I want to find which of 15 crystals of three elements has a maximum zone-centre phonon frequency without LO shift of 370.1 cm⁻¹, within 30.0 cm⁻¹. I calculate the maximum zone-centre phonon frequency without LO shift for one candidate at a time with PET-OMAD-S in UPET 0.3.1. Here is the bulk modulus of each candidate, as known from earlier work:

| candidate | structure | bulk modulus (GPa) |
|---|---|---|
| MgCO3 | R-3c | 110.2 |
| Zr6CN5 | C2/m | 234.3 |
| Sc2GaAg | P4/mmm | 83.7 |
| Ge2SnPb | R3m | 44.2 |
| BaHI | P4/nmm | 25.9 |
| ScAlP2 | R-3m | 103.8 |
| Ta2Al5Ag | P4/mmm | 134.3 |
| ScNbTe2 | P-3m1 | 92.9 |
| Ca2AsBr | R-3m | 31.3 |
| MgGa3Pt | I4mm | 81.6 |
| Sr2CaTe3 | P-3m1 | 36.4 |
| LiAlSn | half-Heusler | 44.1 |
| YVO4 | I4_1/amd | 133.4 |
| GaAlN2 | I-42d | 187.9 |
| Cu3AuGe4 | P2/m | 105.7 |

From what I have seen before for crystals of three elements, the bulk modulus and the maximum zone-centre phonon frequency without LO shift tend to rise together. I pick candidates on that basis.

The first candidate is Sr2CaTe3, and its maximum zone-centre phonon frequency without LO shift comes out as 200.9 cm⁻¹.

That is too low, so next is a crystal with a higher bulk modulus: Sc2GaAg, at 83.7 GPa. It gives 230.6 cm⁻¹.

Too low. I moved to Cu3AuGe4, whose bulk modulus is higher (105.7 GPa), and got 275.2 cm⁻¹.

Linear estimate: bulk modulus about 152.5 GPa. Nearest remaining: Ta2Al5Ag, 134.3 GPa. Result: 320.2 cm⁻¹.

A straight line through the last two results puts the target at a bulk modulus of about 166.0 GPa. Among those left, GaAlN2 comes nearest (187.9 GPa), and it gives 703.8 cm⁻¹.

I am closing this search without a match. Going by the results so far and the rule I used to pick candidates, the crystal I want should have a bulk modulus between 134.3 GPa and 187.9 GPa, but none of the untried candidates falls in that range. The closest I got, after five runs, was 320.2 cm⁻¹, for Ta2Al5Ag.